## Screening of crystals of space group R3m that contain nitrogen for a wanted minimum direct gap

The search concerns 9 crystals of space group R3m that contain nitrogen, of which one with a minimum direct gap of 3.7 eV (within 0.2 eV) is wanted. Each minimum direct gap is calculated separately with HSE06 in VASP.

The table below gives the mean atomic mass, which is known beforehand for each candidate.

\begin{tabular}{lr}
\hline
candidate & mean atomic mass (u) \\
\hline
ZnAlSeN & 46 \\
AlBN2 & 16 \\
GaBN2 & 27 \\
KNO3 & 20 \\
AlGa4P4N & 44 \\
CuCSN & 30 \\
InBN2 & 38 \\
CsNO3 & 39 \\
ScBN2 & 21 \\
\hline
\end{tabular}

For crystals of space group R3m that contain nitrogen, a higher mean atomic mass has mostly been found together with a smaller minimum direct gap. The next candidate is chosen on this basis.

As the first candidate, ZnAlSeN is calculated, and its minimum direct gap comes out as 0.3 eV. Too low a value is obtained, so the search moves to a lower mean atomic mass. For GaBN2, with 27 u, the result is 4.9 eV. A mean atomic mass of about 32 u is estimated for the target by a straight line through the last two points. CuCSN, with 30 u, comes nearest and yields 3.7 eV. CuCSN meets the target with 3.7 eV, after three runs.